Finding the thickness of a film with (001) faces that sets the density of states near the Fermi level of TiSi (Pnma)

We seek the thickness of a film with (001) faces that brings the density of states near the Fermi level of TiSi (Pnma) to 0.86 states/eV per atom. The tolerance is 0.02 states/eV per atom. Calculations use PBEsol in VASP. Calculations are available only at 5, 7.4, 9.9 and 12.4 Å.

The search begins at 12.4 Å, with a result of 0.78 states/eV per atom.

The search began at an end of the available settings. That result falls short of the target. The next candidate is 9.9 Å, on the only side left. It yields 0.85 states/eV per atom.

The tolerance is met, and the search ends here.